Let's find a crystal among 13 point defects in crystals that contain nitrogen whose change in volume per atom is 5.6 %, within 0.3 %. We run UPET with PET-MAD-S 1.6 on one candidate at a time.

We start from what earlier calculations tell us about the distance to the site's neighbours of each candidate:

```
candidate	crystal structure	defect	mean distance to neighbours (Å)
NbMo2CN2	P3m1	P-doped, cell of 24 atoms	2.337
Ga2PN	P3m1	12.5% Si	1.790
GaN	zinc blende	Si-doped, cell of 32 atoms	1.784
Zr2HfN3	I4/mmm	6.67% C	2.271
HfTi2N3	P-3m1	8.33% Se	2.454
Cu4SnN4	P-43m	C-doped, cell of 36 atoms	2.032
Nb2W3C2N3	P-6m2	P-doped, cell of 40 atoms	2.343
TaNbCN	Pmm2	12.5% O	2.280
ZrHf3N4	Imm2	16.7% Bi	2.459
TaNb2CN2	P3m1	Mo-doped, cell of 24 atoms	2.193
Nb4N3	I4/mmm	6.67% O	2.294
YSc2In2N5	R3m	Zr-doped, cell of 40 atoms	2.261
Zr2Ti3N5	R-3m	Ta-doped, cell of 40 atoms	2.213
```

We can use a trend from earlier results: among point defects in crystals that contain nitrogen, the distance to the site's neighbours and the change in volume per atom mostly rise together. So when the change in volume per atom should be larger, we pick a candidate whose distance to the site's neighbours is larger. We start with Mo-doped TaNb2CN2, and its change in volume per atom comes out as −0.7 %. This is below the target. The next crystal is ZrHf3N4 with 16.7% Bi, whose distance to the site's neighbours of 2.459 Å is larger. It gives 5.4 %. This is the one, so we stop the search here.